Picking one of the crystals that contain tin by its density

The goal is a density of 6.05 g/cm³, within 0.30 g/cm³. The candidates are 15 crystals that contain tin. We compute them one by one using PET-OMat-S in UPET 0.3.1.

For each candidate, the mean atomic mass is already known. Here it is:

```
candidate       structure  mean atomic mass (u)
Li2CuSn             F-43m                    49
SiGe2SnS8              C2                    46
Si14GeSn            P-4m2                    37
Ba2NbSnO6          P4/mmm                    58
CaSnN2               R-3m                    47
Si4Ge4Sn3Pb            Cm                    81
CuAgSn       half-Heusler                    97
SiSnPb2P4             I-4                    86
PtSnPb4C4            P3m1                   119
Ni3AuSn4             P2/m                   106
Si3Ge4Sn             Pmm2                    62
MgScGaSnN4             Pm                    39
GeSn             wurtzite                    96
SnPbO3               Cmcm                    75
Pd3Sn2Sb2              Cm                   114
```

Here is a rule of thumb for crystals that contain tin. When the mean atomic mass is higher, the density is mostly higher, too. Earlier results support this, and we use it to choose.

Take Pd3Sn2Sb2 first. It gives 8.82 g/cm³. Above target. We go to SnPbO3, with its lower mean atomic mass of 75 u, and get 8.45 g/cm³. That is too high. So we want a crystal whose mean atomic mass is lower. We take SiGe2SnS8, with a mean atomic mass of 46 u. It gives 2.95 g/cm³. Use the last two results for a linear estimate. It gives a mean atomic mass near 62 u. The best match left is Si3Ge4Sn, at 62 u, which gives 4.33 g/cm³. Look at the window first. By our rule and the results, the mean atomic mass we want sits between 62 u and 75 u. Now look at what is left to try. Nothing untried lands between those two values. The nearest result came from Si3Ge4Sn, with 4.33 g/cm³.